### Screening crystals of space group P2_1/c for a specified volume per atom

It was to be found which of 12 crystals of space group P2_1/c reaches a volume per atom of 12.108 Å³, within 0.400 Å³. For this, the candidates were calculated one at a time with PBEsol, using VASP 6.6.1.

For each candidate, the mean atomic mass, which was known beforehand, is given in the following table.

```
candidate  mean atomic mass (u)
NaCO2                      16.7
SrVN2                      41.6
NbSbO4                     46.4
MgGeN2                     31.2
CaMg2WO6                   36.9
NaNiO2                     28.4
HfS2                       80.9
LiCO2                      12.7
Ca2TaBiO6                  56.6
CuF2                       33.8
GeO2                       34.9
CoSb2                     100.8
```

Among crystals of space group P2_1/c, earlier results indicate that the volume per atom is mostly larger where the mean atomic mass is higher. This served as a guide in the search. A value of 14.577 Å³ was obtained for SrVN2, the first candidate. Too high a result was obtained, and the next candidate, NaNiO2, was picked for its lower mean atomic mass of 28.4 u. Its result is 9.783 Å³. A linear estimate from the last two results places the target at a mean atomic mass of about 34.8 u. The nearest remaining candidate is GeO2, at 34.9 u, which gave 14.149 Å³. By a linear estimate through the last two results, the target lies at a mean atomic mass of about 31.9 u. Among the remaining candidates, MgGeN2 is closest, at 31.2 u, and gave 12.401 Å³. With this value the target of 12.108 Å³ is reached within the tolerance, and this crystal was taken as the answer after four runs.